Which biaxial strain in the (010) plane gives Si3GeO8 (P2/m) a volume per atom of 8.343 Å³, within 0.020 Å³? This is determined with PBEsol in the unnamed plane-wave code. The available settings are limited to -2, -1, 0, +1 and +2 %.

A first run at 0 % yields 8.233 Å³. The current value is too low. It is known that stretching a crystal usually gives it more volume. The next setting is therefore +1 %, giving 8.354 Å³. The result is within the tolerance, and the search stops.